## Searching crystals of space group R3m for a given volume per atom

Which of these 12 crystals of space group R3m has a volume per atom of 20.2 Å³, within 0.7 Å³? Each candidate is calculated in turn, with HSE06 in the unnamed code. Candidates and their known mean atomic mass:

| candidate | mean atomic mass (u) |
|---|---|
| Ga5Sb3P2 | 77.58 |
| Ga3InBSb5 | 94.36 |
| ZnAlAsSe | 61.56 |
| Al2In3N5 | 46.85 |
| Ga3InBBi5 | 137.97 |
| AlGa4As4N | 61.96 |
| GeTe | 100.11 |
| B5As2PN2 | 26.29 |
| Ga3InBAs5 | 70.94 |
| MgGaInS4 | 48.16 |
| TiVCN | 31.21 |
| Cu4Se3C4SN4 | 39.20 |

Earlier results for crystals of space group R3m show a trend. Those with a higher mean atomic mass mostly have a larger volume per atom. This guides the choice.

The first candidate is Al2In3N5. Its volume per atom comes out at 13.4 Å³.

The result is below the target. So the next pick is Ga3InBAs5, with a higher mean atomic mass of 70.94 u. It gives 22.1 Å³.

By a linear estimate the target lies at a mean atomic mass near 65.68 u. Among those left, AlGa4As4N is closest (61.96 u). Its result: 20.3 Å³.

The tolerance is met, so this is the crystal we wanted.